### Matching a target ionisation energy among films that contain aluminium

The aim is to find, among 10 films that contain aluminium, one with an ionisation energy of 3.33 eV, give or take 0.10 eV. Candidates are calculated one by one with PBE in CP2K 2026.2. Each candidate's band gap is available from earlier work, summarised here:

| candidate | crystal structure | film | band gap (eV) |
|---|---|---|---|
| Al4AsP3(11-20) | R3m | 3.9 Å | 2.229 |
| Al5Ga2N7(11-20) | – | 11 Å, Ga at the surface | 2.596 |
| SrCaAl4Si4(11-20) | – | 8 Å, Ca at the surface | 0.583 |
| AlBN2(010) | – | 10 Å, Al at the surface | 2.117 |
| ScAlIn2N4(010) | Cm | 5.2 Å | 0.728 |
| Al2GaP3(010) | Imm2 | 17.5 Å | 1.236 |
| Al2CO(11-20) | R3m | 6.5 Å | 0.347 |
| AlAgSeS(010) | Cc | 12.2 Å | 1.671 |
| Sc2AlN3(001) | Immm | 9.2 Å | 0.957 |
| ScAlInN3(001) | – | 13 Å, In at the surface | 0.349 |

Previous results for films that contain aluminium point to a simple pattern. Where the band gap is larger, the ionisation energy is mostly higher as well, and the search follows that.

The search opens with AlAgSeS(010), and the result is 5.82 eV. The result is above the target. Moving to a smaller band gap, we try ScAlInN3(001) (0.349 eV), which gives 3.33 eV. This crystal meets the target, so the search is done.